Among 11 films that contain gallium, one with an ionisation energy of 5.45 eV is wanted, to within 0.06 eV. The ionisation energy is obtained for each candidate in turn with HSE06@PBE, using GPAW. Before these calculations, the crystal structures were relaxed with PBE. Earlier calculations provide the band gap of every candidate, as listed in the following table.

| candidate | crystal structure | film | band gap (eV) |
|---|---|---|---|
| GaInP2(11-20) | P3m1 | 8.1 Å | 2.3 |
| Al2GaP3(010) | Cc | 17.5 Å | 1.9 |
| AlGa2Sb2As(100) | Imm2 | 8.6 Å | 1.0 |
| Ga3AlN4(11-20) | P3m1 | 8.0 Å | 3.0 |
| AlGaTeO6(100) | P-42_1m | 9.1 Å | 2.7 |
| GaAgSe2(110) | I-42d | 8.6 Å | 2.2 |
| AlGaSbAs(010) | Cm | 8.4 Å | 1.5 |
| AlGaInN3(11-20) | P3m1 | 9.9 Å | 2.0 |
| Ga2Te3(010) | Cc | 12.9 Å | 1.2 |
| GaAlSb2(010) | Cm | 4.4 Å | 1.7 |
| GaBP2(11-20) | P3m1 | 5.3 Å | 0.8 |

For films that contain gallium, previous results indicate that the band gap and the ionisation energy tend to rise together, a larger band gap mostly accompanying a higher ionisation energy. The next candidate is chosen with this in mind.

The first calculation, for AlGaSbAs(010), yields 5.22 eV.

That falls short, so the next candidate is GaAlSb2(010), with a larger band gap of 1.7 eV. The calculation gives 5.30 eV.

This is too low, so the next candidate has a larger band gap: Al2GaP3(010), with 1.9 eV. It gives 6.05 eV.

The search ends here without a result. By the rule applied and the data gathered, the band gap of the wanted crystal ought to lie between 1.7 eV and 1.9 eV. No remaining candidate has a value in this window. The closest approach was 5.30 eV, for GaAlSb2(010).